The biaxial strain in the (111) plane is sought at which the density of Fe5Co3 (Im-3m) comes to 8.60 g/cm³ (tolerance 0.03 g/cm³). Method: EAM in LAMMPS 22 Jul 2025. The available settings are -3, -1.5, 0, +1.5 and +3 %, and no others.

Start at 0 %, which gives 8.27 g/cm³. The current value is too low. As stretching a crystal usually lowers its density, -1.5 % is the setting to try next. It gives 8.44 g/cm³. A linear estimate puts the target at about -2.9 %, so -3 % is next and gives 8.61 g/cm³. This lies within the tolerance. Done after three runs.